To find the share of Ti replaced by Hf at which Y2Ti2O7 (Fd-3m) has a lattice parameter a of 10.0290 Å (within 0.0200 Å), I ran PBEsol calculations in ABINIT. Runs are restricted to the following settings: 0, 25, 50, 75 and 100 %.

A first calculation at 75 % returns 10.3000 Å. The value is above the target. With a single point the direction is unknown, so I tried 50 % next, which gives 10.2154 Å. The last step went the right way but not far enough, so the next run is at 25 %, further along. It gives 10.1291 Å. The last step helped but did not go far enough. At 0 %, further in the same direction, the result is 10.0413 Å. The value is acceptably close to 10.0290 Å, so no further runs are needed.

For reference, this is the full list of runs, in the sequence they were carried out:

```
share replaced (%)    a (Å)
75                  10.3000
50                  10.2154
25                  10.1291
0                   10.0413
```